## ThSiO4 (I4_1/amd): finding the thickness of a film with (110) faces that gives a chosen band gap

The question here is at which thickness of a film with (110) faces the band gap of ThSiO4 (I4_1/amd) reaches 4.61 eV, within 0.02 eV. We answer it with r2SCAN+D3(BJ)-ATM calculations in the unnamed code. We were able to run the calculations at 5, 7.6, 10.1 and 12.6 Å, and at no other settings.

We begin at 10.1 Å, which yields 4.74 eV.

That result is too high. To see which direction lowers it, a second run is made at 7.6 Å, giving 4.62 eV. This is within the tolerance, and the search ends with two runs in total.